Problem: at which pressure does the volume per atom of Mg2Sn (antifluorite) reach 24.609 Å³, to within 0.090 Å³? We answer this with MACE-MPA-0 calculations in MACE. Keep in mind that calculations are available only at 0, 1, 2 and 3 GPa, so the answer has to be one of these settings.

At 3 GPa, the first calculation yields 24.435 Å³. So far the result is too low. Recall that pressure lowers the volume per atom. Following that, we try 2 GPa next and obtain 24.869 Å³. Neither 2 GPa nor 3 GPa gives a result within the tolerance, although the target of 24.609 Å³ lies between them and they are adjacent settings. The closest result is the one for 3 GPa, namely 24.435 Å³. A straight-line estimate between the two places the target at about 2.6 GPa.